Search for NaO (Immm): at what biaxial strain in the (010) plane is the mean nearest-neighbour distance equal to 1.951 Å, within 0.001 Å? Each run is a PBE calculation in VASP. Runs are available only at -3.6, -2.4, -1.2 and 0 %.

Run 1 at −3.6 % gives 1.941 Å. Current value: too low. It is known that stretching a crystal usually moves its atoms apart. That points to −2.4 %, which gives 1.946 Å.

A linear estimate from the last two runs puts the target at about −1.2 %. The next run is at −1.2 %, the nearest setting. Result: 1.951 Å. This is within the tolerance. The search ends.